Target: a density of 9.418 g/cm³ for PtTe2 (CdI2 type), within 0.010 g/cm³. Setting: strain along [0001] under uniaxial stress. Method: rev-vdW-DF2 in CP2K. The available settings are limited to 0, +1, +2 and +3 %.

The first run, at 0 %, gives 9.475 g/cm³. The value so far is too high. Since stretching a crystal usually lowers its density, the next run uses +1 %, which gives 9.412 g/cm³. That falls within tolerance, which finishes the search in two runs.